### Screening crystals that contain titanium by minimum direct gap

Which of these 9 crystals that contain titanium has a minimum direct gap of 3.31 eV, give or take 0.06 eV? We work through them one by one with r2SCANh runs in VASP. Before these calculations, all structures had been relaxed with PBEsol. Here is the mean atomic mass for every candidate, known before the search:

| candidate | structure | mean atomic mass (u) |
|---|---|---|
| LiLaTi2O6 | Amm2 | 33.8 |
| SrTi2PbO6 | I4mm | 48.7 |
| Cs2TiCu2Se4 | P4_2/mcm | 84.1 |
| Sr2TiO4 | I4/mmm | 41.0 |
| TiCoBi | half-Heusler | 105.3 |
| TiO2 | Pbcn | 26.6 |
| ZrTiPb2O6 | Amm2 | 64.9 |
| ZrTiPb2O6 | P4mm | 64.9 |
| Sr2HfTiO6 | P4/m | 49.8 |

Earlier results for crystals that contain titanium show that those with a higher mean atomic mass mostly have a smaller minimum direct gap, which helps pick the next candidate.

1. Cs2TiCu2Se4 goes first and gives 2.50 eV.
2. Below target. Next is Sr2HfTiO6, with a lower mean atomic mass (49.8 u). Result: 4.01 eV.
3. Since the value exceeds the target, the next candidate is ZrTiPb2O6 (Amm2), whose mean atomic mass is higher at 64.9 u. Its result is 3.36 eV.

That matches 3.31 eV within the tolerance, so this is our crystal.